You wanted to know what thickness of a film with (110) faces brings the band gap of CsCl (CsCl type) to 4.61 eV, give or take 0.01 eV. I ran WC calculations in PySCF 2.15.1 to find out. The structures had already been relaxed with PBEsol before any of these calculations. I should mention that I'm limited to 8.6, 11.5, 14.4 and 17.3 Å, and runs at any other setting aren't possible.

A first calculation at 11.5 Å came out at 4.57 eV. Too low, then, though from one point there's no telling which way to go. I therefore did a second run at 14.4 Å, which came out at 4.58 eV.

The change was in the right direction, only too small. The next run, further on at 17.3 Å, gave 4.61 eV. That falls within the tolerance, so no further runs were needed.